Screening of crystals of space group C2/m by maximum lasting d-shell moment

The question is which of 11 crystals of space group C2/m has a maximum lasting d-shell moment of 3.9 μB, within 0.1 μB. Candidates were calculated one after another with PBEsol+DMFT using w2dynamics 1.1.5 on the bands of Quantum ESPRESSO 7.5. The geometries were taken from an earlier relaxation with PBEsol. The DMFT results are for the paramagnetic state at 600 K.

The maximum instantaneous d-shell moment of each candidate, as known from earlier calculations, is listed in the following table.

| candidate | max. instantaneous moment of a d shell (μB) |
|---|---|
| Fe2Sb2O7 | 3.89 |
| V2CdO6 | 1.47 |
| Nb2S5 | 1.65 |
| FeRh2S4 | 1.75 |
| Ti3Co4Ag | 1.62 |
| CoNi4 | 1.71 |
| Cr2CoSe4 | 3.35 |
| Au4Mo | 2.36 |
| CoNi5 | 1.75 |
| Hf2Nb4C3 | 1.69 |
| CoPd5 | 2.02 |

The selection was guided by earlier results for crystals of space group C2/m, in which a larger maximum instantaneous d-shell moment is mostly accompanied by a larger maximum lasting d-shell moment. The first candidate is CoNi4, whose maximum lasting d-shell moment was calculated as 1.1 μB. Too low a result led to the choice of a crystal with a larger maximum instantaneous d-shell moment, namely Fe2Sb2O7 (3.89 μB), which yielded 3.9 μB. This crystal was therefore identified as the one sought, after two runs.